Finding a crystal with a chosen minimum direct gap among crystals that contain gallium

The aim is to find, among 12 crystals that contain gallium, one with a minimum direct gap of 2.07 eV within 0.06 eV. Candidates are calculated one at a time with vdW-DF3-opt1 in Quantum ESPRESSO 7.5. From earlier calculations, the candidates have the following values of volume per atom.

```
candidate          volume per atom (Å³)
GaN (wurtzite)                     11.5
Ga2O3 (C2/m)                       10.6
ScGaIn2O6 (P-6m2)                  12.2
GaAlAs2 (I-42d)                    23.0
ZnGaNO (Pmc2_1)                    11.7
GaSe (R3m)                         24.3
AlGaIn2O6 (P-6m2)                  11.3
AgGaS2 (P3m1)                      18.6
GaAlP2 (I-42d)                     20.4
GaN (P4_2/mnm)                     12.0
Al3GaOs2 (C2)                      14.0
GaInAsP (Pmc2_1)                   24.2
```

The choice is guided by earlier results for crystals that contain gallium: in these, a larger volume per atom mostly accompanies a smaller minimum direct gap.

1. The first candidate is ZnGaNO, whose minimum direct gap comes out as 1.19 eV.
2. The result falls short of the target, so the search turns to a smaller volume per atom. With Ga2O3, whose volume per atom is 10.6 Å³, the value is 2.16 eV.
3. A linear estimate places the target at a volume per atom of about 10.7 Å³. Among the remaining candidates, AlGaIn2O6 is nearest with 11.3 Å³, and its result is 2.07 eV.

This crystal is the one sought, and the search ends here.